## Searching crystals of space group I-4m2 for a set density

Which of 11 crystals of space group I-4m2 had a density of 4.54 g/cm³, within 0.10 g/cm³? We calculated one candidate after another with PBE in the unnamed code. The mean atomic mass was already known for each candidate and is listed below.

```
candidate  mean atomic mass (u)
Ga3As2P                    65.0
Zn3Cd2S5                   58.1
Ga2BAs3                    62.5
Al3In2As5                  68.5
Al2Ga3Sb5                  87.2
Al2Ga3P5                   41.8
Bi2Te2O                   137.8
Cd3TeSe2                  103.8
BAs                        42.9
B                          10.8
Ca8H                       35.7
```

Earlier results for crystals of space group I-4m2 showed that those with a higher mean atomic mass mostly had a higher density, and this guided the choice.

The density of B, the first candidate, was 2.03 g/cm³.

To bring the value up, we picked Al3In2As5, with a higher mean atomic mass of 68.5 u, and obtained 4.42 g/cm³.

The result was below the target, so Al2Ga3Sb5 came next, at a higher mean atomic mass of 87.2 u. It gave 4.82 g/cm³.

The search closed after three runs without a result. Judged by the values obtained and the rule guiding the search, the mean atomic mass sought lay between 68.5 u and 87.2 u. None of the candidates not yet computed fell within those limits. The closest value was 4.42 g/cm³, for Al3In2As5.